For Si7Ge8C (Cm), we want to find the pressure at which the lattice parameter c comes to 13.02 Å, within 0.01 Å. We answer this with calculations using LDA in VASP 6.6.1. We cannot choose any setting we like here. The only ones we can run are 0, 2, 4 and 6 GPa.

To start, we run the calculation at 0 GPa. It gives 13.20 Å. At this point the result is too high. Here a basic fact helps us: pressure usually shortens the lattice parameters. Following it, we choose 4 GPa for the next run and obtain 13.02 Å. We have reached 13.02 Å within the tolerance, and the search ends here.